For Si7GeC6 (Cm), the pressure giving a lattice parameter c of 9.773 Å, within 0.010 Å, was sought. The runs used PBEsol in GPAW. Runs were available for 0, 2, 4 and 8 GPa, and only for these.

The search began at 8 GPa, which gave 9.741 Å. It is known that pressure usually shortens the lattice parameters. With the value too low, 2 GPa was chosen next and gave 9.822 Å.

Taking a straight line through the previous two runs, the target lay at about 5.6 GPa. 4 GPa was the nearest setting available and gave 9.791 Å. The search ended without a setting within the tolerance. Settings 4 GPa and 8 GPa, which were neighbours, gave results on either side of 9.773 Å. 4 GPa came closest with 9.791 Å. Linear interpolation between them placed the target at about 5.4 GPa.